**Screening of films with (11-20) faces for a target surface energy**

Of 10 films with (11-20) faces, one is sought whose surface energy comes to 0.328 J/m², within 0.040 J/m². Each candidate is calculated in turn with CHGNet 0.3.0+D3(BJ) in the chgnet package.

The following table lists the mean nearest-neighbour distance for every candidate, taken from earlier calculations.

```
candidate         crystal structure   film  mean nearest-neighbour distance (Å)
Zn2SeS(11-20)                   R3m  7.9 Å                               2.3255
LiCoO2(11-20)                  R-3m  5.7 Å                               1.8944
Al2GaAsP2(11-20)               P3m1  5.9 Å                               2.3456
Ga3AlAs4(11-20)                P3m1  8.1 Å                               2.4298
InP(11-20)                 wurtzite  6.2 Å                               2.4985
CdZnS2(11-20)                  P3m1  6.0 Å                               2.3451
MgZnTe2(11-20)                  R3m  6.6 Å                               2.6327
LiAgCl2(11-20)                  R3m  4.0 Å                               2.4262
K2BrCl(11-20)                  R-3m  9.2 Å                               3.1201
MgZnO2(11-20)                  R-3m  7.6 Å                               2.0418
```

Earlier results for films with (11-20) faces show that those with a larger mean nearest-neighbour distance mostly have a lower surface energy. This guides the choice among the candidates.

First comes LiCoO2(11-20). Its surface energy is 1.280 J/m². To lower the result, a crystal with a larger mean nearest-neighbour distance is taken: Ga3AlAs4(11-20) (2.4298 Å). Its result is 0.513 J/m². By a linear estimate, the target lies at a mean nearest-neighbour distance of about 2.5589 Å. The next candidate is InP(11-20), nearest at 2.4985 Å, with a result of 0.407 J/m². This is too high, so the next candidate has a larger mean nearest-neighbour distance: MgZnTe2(11-20), at 2.6327 Å. It gives 0.344 J/m². This is the crystal that was looked for, and the search stops here.